## A search of crystals that contain lanthanum by formation energy

The goal is to find which of 16 crystals that contain lanthanum has a formation energy of −3.0593 eV/atom, within 0.1000 eV/atom. The formation energy is calculated with SevenNet-l3i5 in SevenNet, one candidate at a time. Earlier calculations provide the mean nearest-neighbour distance of all candidates. These values are listed below.

```
candidate   structure  mean nearest-neighbour distance (Å)
LaScIn6        P4/mmm                               3.2178
LaTaSi2O8       I-4m2                               1.7522
La2CuSnO6         R-3                               2.1432
BaLaSn2O6         R32                               2.2313
NaLaPb2O6      P4/mmm                               2.2991
LaAl3        P6_3/mmc                               2.8964
LaTaSiGeO8      I-4m2                               1.8036
LaGaO3           R-3c                               2.0854
LaLuCl2O2        Imma                               2.5201
La2YH6F3         R-3m                               2.2529
LaAlO3           C2/m                               1.9685
KLaTi2O6         Pmm2                               2.0703
LaAs3O9        C222_1                               1.7546
LaTiNO2          Pmma                               2.0895
LaAgSO          I-4m2                               2.5627
LaTaS2O2         R-3m                               2.4402
```

The choice of candidate follows earlier results. For crystals that contain lanthanum, the mean nearest-neighbour distance and the formation energy mostly rise together.

The first candidate is LaScIn6. Its formation energy comes out as −0.4191 eV/atom. The last result is above the target. So I looked for a smaller mean nearest-neighbour distance. KLaTi2O6 has a mean nearest-neighbour distance of 2.0703 Å and gives −3.0577 eV/atom. The target of −3.0593 eV/atom is met within the tolerance. The search over crystals took two runs.